## Screening crystals of space group P3m1 that contain sulfur for a chosen elastic constant C33

Among 11 crystals of space group P3m1 that contain sulfur, I looked for one with an elastic constant C33 of 36 GPa (within 1 GPa), calculating the candidates one after another with PBE+D3(BJ) in the unnamed code.

The table below lists the volume per atom for each candidate, taken from earlier calculations.

| candidate | volume per atom (Å³) |
|---|---|
| Sn2TeSeS2 | 25.3 |
| Hf2SeS3 | 22.3 |
| NbWTe2S2 | 21.2 |
| Ga2Tl2Se3S | 26.8 |
| Ge2Se3S | 21.6 |
| Sn2Se3S | 24.8 |
| Ga4Te2SeS | 26.4 |
| ZrSnSe2S2 | 23.8 |
| ZrTiSe2S2 | 21.1 |
| Al8Se5S3 | 23.4 |
| TaBiSe2S2 | 22.4 |

In earlier results for crystals of space group P3m1 that contain sulfur, those with a larger volume per atom have mostly had a lower elastic constant C33, and this guides the choice here.

Starting with Ga4Te2SeS, the calculation gives 34 GPa. That is too low, so the next candidate should have a volume per atom that is smaller: Sn2TeSeS2, with 25.3 Å³. It gives 31 GPa. The result for Sn2TeSeS2 moved away from the target, against the rule of thumb, so the volume per atom is evidently not all that matters. The search continues regardless. As the result lies below the target, the search continues with Sn2Se3S, where the volume per atom is smaller at 24.8 Å³, and obtains 31 GPa. The result is too low, so a crystal whose volume per atom is smaller comes next. That is Al8Se5S3 (23.4 Å³), which gives 36 GPa. That matches the target of 36 GPa, and the search ends after four runs.